## Locating a target elastic constant C44 within a set of crystals of space group I4_1md

Calculations with VASP 6.6.1 at the PBE level were carried out candidate by candidate to find which of 10 crystals of space group I4_1md has an elastic constant C44 of 33.0 GPa within 8.0 GPa. The following table collects the volumes per atom of the candidates, which are known from earlier calculations.

```
candidate	volume per atom (Å³)
TaP	15.9
TaSi	17.1
YTaO4	13.5
CaMgHN	13.6
NbN	10.9
Ba2O3	19.8
TaN	10.9
Ba2Te3	39.8
B2TeS2	17.1
Ba2S3	30.0
```

Among crystals of space group I4_1md, a larger volume per atom has mostly gone with a lower elastic constant C44 in earlier results, and the choice of candidates is guided by this.

The first candidate is Ba2Te3, with a calculated elastic constant C44 of 5.0 GPa. As the result is too low, Ba2S3 was taken next because of its smaller volume per atom, 30.0 Å³, and it gives 7.1 GPa. Being too low, this led us to a candidate with a smaller volume per atom, namely Ba2O3 (19.8 Å³), for which the calculation gives 17.2 GPa. The value lies below the target, and the next candidate, TaSi, has a smaller volume per atom of 17.1 Å³. It yields 31.3 GPa. The search therefore ends with this crystal, which is the one that was sought.